Task: find the strain along [1-100] under uniaxial stress at which the minimum direct gap of SiC (P3m1) reaches 3.53 eV, within 0.01 eV. Each trial is an r2SCAN calculation in GPAW. Keep in mind that calculations are possible at 0, +1.2, +2.4 and +3.6 % only.

At 0 %, the first run gives 3.57 eV. Since the starting setting was an extreme one and its result came out too high, the search can only move in one direction. Trying +2.4 % gives 3.48 eV.

Taking a straight line through the last two points, the target falls at about +1.1 %. Running at the nearest setting, +1.2 %, gives 3.53 eV. With this, the result is within the tolerance and we stop after three runs.